**Selecting a crystal with a target linear thermal expansion coefficient at 300 K from crystals of space group P4/mmm**

The aim is to identify, among 9 crystals of space group P4/mmm, one with a linear thermal expansion coefficient at 300 K of 4.3 ×10⁻⁶/K within 0.5 ×10⁻⁶/K, and to this end the candidates are calculated one at a time with PBEsol in VASP 6.6.1. The shear modulus of each candidate, known from earlier calculations, is listed in the following table.

| candidate | shear modulus (GPa) |
|---|---|
| CaPbSe2 | 29.81 |
| K2PdCl4 | 8.27 |
| CaPbTe2 | 23.59 |
| Sc2SbP | 47.47 |
| ZrInN2 | 81.21 |
| Y2SbP | 46.77 |
| La2SbP | 37.20 |
| TaNbB2 | 170.18 |
| LaSnPb2 | 26.33 |

For crystals of space group P4/mmm, earlier results indicate that a higher shear modulus mostly comes with a smaller linear thermal expansion coefficient at 300 K. This relation is used to direct the search.

1. The first crystal calculated is Sc2SbP, which gives 12.9 ×10⁻⁶/K.
2. With the value too high, the next choice is ZrInN2, which has a higher shear modulus of 81.21 GPa and gives 9.6 ×10⁻⁶/K.
3. The result lies above the target, so the next candidate should have a higher shear modulus. This is TaNbB2, whose shear modulus is 170.18 GPa, and it yields 4.5 ×10⁻⁶/K.

This crystal is therefore the one that was sought, and the search ends here.